The problem is to find the pressure at which the lattice parameter b of AuTe2Cl (Cmcm) reaches 12.1001 Å, within 0.0300 Å. Calculations with PET-OMat-S in UPET are used to answer it. Only the settings 0, 0.5, 1, 1.5 and 2 GPa may be used for runs. Intermediate values are not accessible.

At 0.5 GPa, the initial run gives 12.4610 Å. As the value found so far is too high and pressure usually shortens the lattice parameters, the search continues with 1 GPa. The result at this setting is 12.3240 Å. Drawing a straight line through the two most recent points, we expect the target at roughly 1.82 GPa. The closest setting we can use is 2 GPa. It gives 12.0904 Å. The result therefore meets the target within the tolerance. In total, three runs were needed.